### Finding the biaxial strain in the (001) plane that gives Ta2W2Mo3 (C2/m) a target mean nearest-neighbour distance

We look for the biaxial strain in the (001) plane at which Ta2W2Mo3 (C2/m) has a mean nearest-neighbour distance of 2.7121 Å, within 0.0030 Å, and run r2SCAN calculations in VASP 6.6.1 to find it. For this question, the data set offers runs at -2.4, -1.6, -0.8 and 0 % and nowhere else.

At −1.6 %, the first calculation yields 2.7177 Å. The current value is too high, and stretching a crystal usually moves its atoms apart. The search therefore continues with −2.4 %, where it finds 2.7033 Å. The search ends without a match. The target of 2.7121 Å lies between the results for the neighbouring settings −2.4 % and −1.6 %, yet both miss the tolerance. Of the two, −1.6 % comes closest with 2.7177 Å. Linear interpolation puts the target at roughly −1.91 %.